# Mean nearest-neighbour distance of BaAl4 (I4/mmm) as a function of biaxial strain in the (001) plane

This section determines the biaxial strain in the (001) plane at which BaAl4 (I4/mmm) has a mean nearest-neighbour distance of 2.834 Å, within 0.001 Å, using PBEsol+D3 in GPAW. At present, runs can be set up at -1.5, -0.75, 0, +0.75 and +1.5 % only.

A first run at 0 % results in 2.821 Å. So far the value is too low. Since stretching a crystal usually moves its atoms apart, the next setting lies on the side that corrects this, and +0.75 % gives 2.827 Å.

The last two runs, joined by a straight line, point to about +1.63 %. Taking the nearest setting, +1.5 %, gives 2.834 Å. Since the result falls within the tolerance of the target, the search ends.